# Finding the strain along [001] under uniaxial stress that gives SiGeN2O (Cm) a desired minimum direct gap

Here the question is at which strain along [001] under uniaxial stress the minimum direct gap of SiGeN2O (Cm) comes to 3.82 eV (within 0.01 eV). Calculations with RPBE in GPAW provide the answer. The crystal structures had been relaxed with PBEsol before these calculations. Runs are available at -2.4, -1.2, 0, +1.2 and +2.4 % and at no other settings.

The first run, at 0 %, gives 3.72 eV. Since the result is too low and one run alone does not show the direction, a second run followed at -1.2 %. It yields 3.78 eV.

From a straight line through the last pair of results, the target should be reached near -2.0 %. The nearest setting available to us is -2.4 %, and it yields 3.82 eV. This is within the tolerance of the target value, so the search ends here after three runs.